Using PBEsol in VASP, I searched for the biaxial strain in the (001) plane at which Sn (I4_1/amd) has a mean nearest-neighbour distance of 2.99 Å, with a tolerance of 0.01 Å. Because the available runs cover just -1, 0, +1 and +2 %, the question can only be answered to the resolution of these settings.

Starting at 0 % gives a value of 3.02 Å.
It is known that stretching a crystal usually moves its atoms apart. As the result up to this point was too high, this pointed towards -1 %, which gave 2.99 Å.
The result is within the tolerance of the target, so the search finished after two runs.